The task is to find the isotropic strain at which Al (fcc) has a shortest interatomic distance of 2.904 Å. A result within 0.006 Å counts. We use PBE in the unnamed code. Runs are possible at -3, -2.5, -2, -1, -0.5, 0, +0.5, +1, +1.5, +2, +2.5 and +3 %, and at no other setting.

The first run is at 0 %. It gives 2.858 Å. Physics tells us that stretching the lattice lengthens the bonds. The value is too low, so we step to +0.5 %. The result is 2.872 Å.

A linear estimate from the last two runs puts the target near +1.64 %. We take the closest setting we have, +1.5 %. The result is 2.900 Å. This is within the tolerance, and the search ends. In total we made three runs.